The question for this entry: at which pressure does the lattice parameter c of Y (hcp) reach 5.682 Å, within 0.010 Å? We answer it with MEAM calculations in LAMMPS. Runs are possible only at 0, 2, 4 and 8 GPa.

The first run, at 0 GPa, gives 5.762 Å. The current result is too high. It helps to recall that pressure usually shortens the lattice parameters. Following that, we moved to 2 GPa, with a result of 5.679 Å. That is within the tolerance, so the search ends here. For exactly 5.682 Å, interpolation between the runs gives about 1.93 GPa.